The question here is simple: which pressure gives VNCl (Cmmm) a maximum atomic spin moment of 0.658 μB, to within 0.010 μB? We answer it step by step with LDA calculations in SIESTA 5.4.2. These calculations start from crystal structures that had been relaxed with another method, namely PBE. Each calculation has to use one of the settings listed here: 0, 2, 4 and 6 GPa.

A first run at 2 GPa returns 0.724 μB. Too high, then. One run alone does not show the direction, so we also run at 4 GPa, which gives 0.676 μB. The direction was right and the step too small, so we try 6 GPa next. It gives 0.628 μB. The search stops here without a setting that works. For 4 GPa and 6 GPa, which sit side by side among the available settings, the results lie either side of 0.658 μB but both fall outside the tolerance. The better of the two is 4 GPa, at 0.676 μB. A straight line between them crosses the target at about 4.8 GPa.